Calculations with PBE in VASP were used to find the thickness of a film with (010) faces at which WSiGe (Cmcm) attains a surface energy of 1.81 J/m², within 0.01 J/m². Calculations can be performed only at the following settings: 4, 8.1, 12.1 and 16.1 Å.

The search was begun at 8.1 Å, where 1.78 J/m² was obtained.

As the value was too low and the direction of change was not yet known, a second run was made at 12.1 Å. It gave 1.81 J/m².

This lies within the tolerance, and the search was ended after two runs.